## Which biaxial strain in the (001) plane puts the in-plane stress of HfSnTe4 (I-4) where we want it

We want the biaxial strain in the (001) plane at which HfSnTe4 (I-4) has an in-plane stress of 0.07 GPa, give or take 0.02 GPa. The runs below use PBE in VASP. The choice is limited to -2.4, -1.2, +1.2 and +2.4 %, so any answer has to be one of those.

Starting at -2.4 %, the run gives -0.19 GPa. At this point the result is too low. The physics helps here: more stretching needs more tensile stress. So +1.2 % is the sensible next step, and it returns 0.07 GPa. That meets the target within the tolerance, and the search ends here.